# Dependence of the mean nearest-neighbour distance of SnS2 (CdI2 type) on share of Sn replaced by Pt

The search described here concerns the share of Sn replaced by Pt at which the mean nearest-neighbour distance of SnS2 (CdI2 type) attains 2.419 Å, allowing a deviation of 0.006 Å. It relies on calculations with r2SCAN+D3(BJ), run in the unnamed code. For this purpose, computations are limited to the values 0, 25, 50, 75 and 100 %.

The starting point is 75 %, which gives 2.406 Å. The value falls short of the target, but one run gives no indication of the direction to take. A second run at 100 % gives 2.387 Å. Drawing a straight line through the two most recent runs gives an estimate of about 58 %. Of the available settings, 50 % lies nearest, and the run there gives 2.422 Å. The result is therefore close enough to the target of 2.419 Å, and the search ends after three runs.